Question: at which strain along [001] under uniaxial stress does the volume per atom of Hf3TiN2 (Amm2) reach 14.439 Å³, within 0.020 Å³? Calculations with PBEsol in VASP 6.6.1 are used to find out. Runs can be done only at -1.2, 0, +1.2 and +2.4 %.

Starting at -1.2 %, the calculation gives 14.181 Å³. So far the value is too low. Known from physics: stretching a crystal usually gives it more volume. Next run uses +1.2 % and gives 14.388 Å³. Right direction, too short a step. The next run at +2.4 % gives 14.496 Å³. Result: no setting found. The target, 14.439 Å³, lies between what +1.2 % and +2.4 % give. These two are neighbours and both fall outside the tolerance. Of the two, +1.2 % is closer, at 14.388 Å³. A linear estimate places the target near +1.8 %.

All runs described above are listed below in the order they were made.

```
strain (%)  volume per atom (Å³)
-1.2                      14.181
1.2                       14.388
2.4                       14.496
```